**Al2Ga3InAs6 (P3m1): finding the biaxial strain in the (11-20) plane that gives the wanted volume per atom**

At what biaxial strain in the (11-20) plane does the volume per atom of Al2Ga3InAs6 (P3m1) come to 24.01 Å³ within 0.03 Å³? I determined this with PET-OMAD-S calculations in UPET. The available runs cover -1, -0.5, 0, +0.5 and +1 % and nothing in between.

At 0 % the result is 23.67 Å³. At this point the value was too low, and it is known that stretching a crystal usually gives it more volume. Following that, I tried +0.5 %, which gave 23.82 Å³. From a straight line through the last two runs I expect the target near +1.13 %, so I go to +1 %, the closest available. The result is 23.99 Å³. That is within the tolerance, so I ended the search here after three runs.